For GeSnS4 (I-4), the question is which biaxial strain in the (100) plane brings the density to 3.20 g/cm³, within 0.01 g/cm³. Runs with r2SCAN in the unnamed code settle it. For this question the available settings are 0, +1.5, +3 and +4.5 %, and the answer must be drawn from among them.

Starting at 0 %, we find 3.33 g/cm³. It helps here to recall that stretching a crystal usually lowers its density. The value obtained so far is too high, so the next run uses +1.5 %, on the side this indicates, and yields 3.27 g/cm³. A straight line through the last two points meets the target at about +3.2 %. The nearest available setting, +3 %, yields 3.20 g/cm³. The target of 3.20 g/cm³ is thus met within the tolerance, and the search ends.